Here is the question. At which biaxial strain in the (001) plane does the density of TiRu2W (P4/mmm) reach 13.00 g/cm³, within 0.03 g/cm³? We answer it with MACE-MPA-0 calculations in MACE 0.3.16. The catch is that runs exist for -4.5, -3, -1.5 and 0 % and for nothing in between.

First try: -3 %. That gives 12.82 g/cm³. Right now we are too low. From physics, stretching a crystal usually lowers its density. So the next run should use -4.5 %. That run gives 12.98 g/cm³. That is close enough to the target. The search took two runs.